The question here is at which thickness of a film with (10-10) faces the surface energy of CdTe (P3_121) reaches 0.40 J/m², within 0.02 J/m². We answer it with PBEsol calculations in GPAW. The available settings are 5.2, 9.1, 13.1 and 17 Å, and no others can be run.

The first run, at 13.1 Å, gives 0.48 J/m². The value is too high, but one run does not show the direction. We try 17 Å next and get 0.49 J/m². Moving the other way, the run at 9.1 Å gives 0.40 J/m². That lands within the tolerance, so we are done after three runs.